**Searching crystals of space group Pmm2 for a wanted effective electron mass**

Among 13 crystals of space group Pmm2, the one with an effective electron mass of 0.272 mₑ is to be found, to within 0.060 mₑ. The candidates are calculated one at a time in SIESTA 5.4.2 with PBEsol.

Before the search is started, the known values of band gap for the candidates are listed, taken from earlier calculations.

```
candidate,band gap (eV)
NaYZr2O6,3.5
SrZr2SnO6,2.9
Sc7GaN8,2.3
Ta3NbO10,1.6
SrCaZr2O6,3.3
Mg4PTe2Br,1.3
AlGaInP3,1.2
Ba2LaNbO6,2.4
BaHf2PbO6,3.4
Zn2Cd2GeSnO8,0.4
AlGa3Sb4,0.4
Al4In4Sb5As3,0.3
NaZr2BiO6,3.1
```

In earlier results for crystals of space group Pmm2, crystals with a larger band gap mostly showed a larger effective electron mass. Candidates are therefore picked with this trend in mind.

The search is started with Zn2Cd2GeSnO8. Its effective electron mass comes out as 0.149 mₑ.

A larger band gap should bring the value up, so AlGaInP3 is chosen, with 1.2 eV. Its result is 0.236 mₑ.

The target, 0.272 mₑ, is met within the tolerance, so the search ends with this crystal after two runs.